This search goes through 13 crystals that contain yttrium to find one with a band gap of 2.6 eV within 0.1 eV. Candidates are calculated one by one using WC in FLEUR. All structures used here were first relaxed with r2SCAN. Each candidate comes with a known mean atomic mass, listed below.

| candidate | mean atomic mass (u) |
|---|---|
| YSc2Ga2N5 (R3m) | 38.8 |
| YRh2Ge2 (I4/mmm) | 88.0 |
| YHfN2 (R-3m) | 73.9 |
| YIn4N5 (I4/m) | 61.8 |
| YGa3 (Cu3Au type) | 74.5 |
| YVNi2Sn2 (R3m) | 82.4 |
| NaLiY2S4 (C2/m) | 42.0 |
| Y3In2N5 (Immm) | 56.6 |
| YScGa4N6 (Cm) | 41.4 |
| YCu (CsCl type) | 76.2 |
| Li2YSbSe4 (P2/m) | 67.6 |
| YSc4InN6 (C2/m) | 39.0 |
| LaYAl2O6 (P-3m1) | 37.8 |

Among crystals that contain yttrium, a higher mean atomic mass mostly goes with a smaller band gap, according to earlier results. That helps us decide which candidate to try.

1. We start with YCu, which gives 0.0 eV.
2. The value is below the target, so we go to a lower mean atomic mass. LaYAl2O6, with 37.8 u, gives 3.4 eV.
3. Drawing a straight line through the last two points, we expect the target near a mean atomic mass of 46.8 u. We pick NaLiY2S4 (42.0 u), the nearest remaining, and get 2.1 eV.
4. Fitting a straight line to the last two results gives a mean atomic mass of about 40.4 u. The best match left is YScGa4N6 (41.4 u), which comes out at 2.6 eV.

This crystal meets the target of 2.6 eV within the tolerance, so we stop after four runs.